The question here is which of 9 crystals of space group C222_1 that contain germanium has a mean nearest-neighbour distance of 2.45 Å, within 0.03 Å. I calculated the mean nearest-neighbour distance for one candidate at a time with MACE-MPA-0 in MACE 0.3.16. The following table gives the known mean atomic mass for every candidate.

\begin{tabular}{lr}
\hline
candidate & mean atomic mass (u) \\
\hline
SiGeO4 & 27.45 \\
GeO2 & 34.88 \\
Si2Ge3Pb & 80.21 \\
GePb3C2 & 119.71 \\
SiGe2 & 57.78 \\
Si3GeSnC5 & 33.56 \\
Si3GeC2 & 30.15 \\
GeSn3C2 & 75.46 \\
Ti2SiGe3 & 56.95 \\
\hline
\end{tabular}

In earlier results for crystals of space group C222_1 that contain germanium, those with a higher mean atomic mass mostly had a larger mean nearest-neighbour distance. I relied on this when choosing the next candidate.

I began with GeO2, which gave 1.75 Å. To bring the value up, I chose Si2Ge3Pb, whose mean atomic mass is higher at 80.21 u. Its result was 2.47 Å. That places the crystal within the tolerance, and the search among the candidates ended there.